Matching a set elastic constant C44 within a group of crystals of three elements

An elastic constant C44 of 14.6 GPa, within 3.0 GPa, is sought among 10 crystals of three elements. Candidates are calculated one after another with PET-OMAD-S in UPET. Earlier calculations give the formation energy of each candidate. The table below lists them.

| candidate | structure | formation energy (eV/atom) |
|---|---|---|
| Hg4Te3Se | R3m | −0.142 |
| LiGa2Rh | Heusler | −0.568 |
| AuSbS2 | R-3m | −0.055 |
| Mg3TeS2 | P3m1 | −1.171 |
| In2AgSn2 | I4/mmm | 0.003 |
| InB2N3 | P3m1 | −0.227 |
| LiAlSi | half-Heusler | −0.206 |
| Hg8SeS7 | P3m1 | −0.187 |
| CaIn2Sn | P4/mmm | −0.416 |
| HfIrSb | half-Heusler | −0.895 |

In crystals of three elements, the formation energy and the elastic constant C44 mostly move in opposite directions, as earlier results show. Those with a higher formation energy thus tend to have a lower elastic constant C44. This guided the search.

InB2N3 is calculated first. Its elastic constant C44 comes out as 108.5 GPa.

This is too high. A crystal with a higher formation energy is next. This is In2AgSn2, with a formation energy of 0.003 eV/atom. It gives 13.6 GPa.

This is the crystal that was looked for. No further crystals were checked.